## Finding the pressure at which SnSiO4 (Pmma) reaches a given band gap

At what pressure does the band gap of SnSiO4 (Pmma) reach 2.38 eV, to within 0.02 eV? We answer this with calculations using PBE in GPAW 26.7.0. The crystal structures used here had been relaxed beforehand with another method, r2SCAN. The setting cannot be varied freely here, because results can be obtained at 0, 1.5, 3, 4.5 and 6 GPa and at no other values.

Our first run is made at 0 GPa, and it gives 2.28 eV.

The first run sat at the very edge of the available settings, and its value came out too low. That leaves only one direction in which to move, so the next run uses 3 GPa. The result is 2.50 eV.

The straight line through the two latest runs meets the target at about 1.4 GPa. Taking the nearest available setting, 1.5 GPa, we find 2.39 eV.

The result lies within the tolerance, and the search for 2.38 eV is complete after three runs.

The following table brings the runs together in the order in which they were made, so the steps of the exercise can be followed at a glance.

```
pressure (GPa)  band gap (eV)
0                        2.28
3                        2.50
1.5                      2.39
```